For HfSe2 (CdI2 type), a density of 7.904 g/cm³ is wanted, within 0.030 g/cm³. The pressure that gives it is found from PBE+D3(BJ) calculations in GPAW. Available settings: 0, 1, 2, 3 and 4 GPa. No other settings can be run.

The starting point is 0 GPa. There, 7.702 g/cm³ is found. 1 GPa is chosen next. The reason is that the current value is too low and pressure raises the density. The run at 1 GPa gives 7.908 g/cm³. This is within the tolerance, and the search ends. Interpolated between runs, the exact value 7.904 g/cm³ would lie at about 0.98 GPa.